**Search over pressure for a target band gap of Al2O3 (R-3c)**

The aim is to find the pressure at which Al2O3 (R-3c) has a band gap of 5.889 eV, within 0.020 eV. Each run is a PBE calculation in Quantum ESPRESSO 7.5. The choice of setting is restricted to 0, 2, 4 and 8 GPa.

At 0 GPa, the result is 5.793 eV. The value from the first run, taken at a range limit, is under the target. The search continues on the one open side with 4 GPa, which gives 5.996 eV. A straight line through the last two runs reaches the target at about 1.9 GPa. The nearest available setting is 2 GPa, which gives 5.895 eV. This matches the target within tolerance. Three runs in total.